Which of 13 crystals that contain arsenic has a band gap of 1.673 eV, within 0.070 eV, is determined by calculating the band gap for one candidate at a time with MN15-L in VASP 6.6.1. The geometries used here were obtained from an earlier relaxation with r2SCAN. Values of mean atomic mass, already known, are tabulated for the candidates below.

| candidate | structure | mean atomic mass (u) |
|---|---|---|
| Al4SbAs3 | Amm2 | 56.81 |
| AlGa2AsP2 | I-4m2 | 50.55 |
| Ga4SbAs3 | Amm2 | 78.18 |
| Ga4SbAs3 | P6_3mc | 78.18 |
| Al4GaAs5 | I-4 | 55.23 |
| Cu3AsSe3S | R3m | 66.82 |
| Al2InAsP2 | Imm2 | 50.94 |
| AlIn2AsP2 | I-4m2 | 65.58 |
| In3AsP2 | I-4m2 | 80.22 |
| In4SbAs3 | Amm2 | 100.73 |
| GaAs | zinc blende | 72.32 |
| In3Sb2As | I-4m2 | 110.48 |
| AlB2AsP2 | I-4m2 | 30.91 |

The choice is guided by earlier results for crystals that contain arsenic, in which a higher mean atomic mass mostly came with a smaller band gap.

The first candidate is Ga4SbAs3 (Amm2), with a calculated band gap of 0.644 eV. As the last value lies below the target, AlGa2AsP2, with a lower mean atomic mass of 50.55 u, follows. It yields 1.702 eV. This crystal is therefore the one sought, and the search ends after two runs.